## Which of the crystals that contain gallium has the desired band gap?

The aim was to find, among 11 crystals that contain gallium, a crystal whose band gap is 0.584 eV to within 0.100 eV. Each candidate was calculated separately using SCAN in VASP 6.6.1. The geometries used here come from an earlier relaxation with r2SCAN. The mean atomic mass is already known for all candidates:

| candidate | mean atomic mass (u) |
|---|---|
| Al3Ga2InTe6 (Cm) | 91.7 |
| Ga3In2As4P (R3m) | 76.9 |
| CsRbGa2S4 (C2) | 60.8 |
| HfAlGaMoO8 (Cm) | 41.6 |
| Al2GaSb3 (P3m1) | 81.5 |
| GaRe3 (I4/mmm) | 157.1 |
| AgGaS2 (I-42d) | 60.4 |
| GaIn2B3Sb6 (P3m1) | 88.5 |
| AlGaCu2Te2Se2 (C2) | 79.6 |
| Ga2O3 (R-3c) | 37.5 |
| AlGa3SbP3 (Pmm2) | 56.4 |

For crystals that contain gallium, previous results indicate that the mean atomic mass and the band gap tend to move in opposite directions: where the mean atomic mass is higher, the band gap is mostly smaller. This informs the order of candidates. The first candidate is Ga2O3, with a calculated band gap of 3.352 eV. Since the result is above the target, I chose a crystal with a higher mean atomic mass, namely Al3Ga2InTe6 (91.7 u), which gave 0.000 eV. A linear estimate from the last two points places the target near a mean atomic mass of 82.3 u. The closest remaining candidate is Al2GaSb3, at 81.5 u, which yielded 0.583 eV. This is the crystal in question, and the search ends after three runs.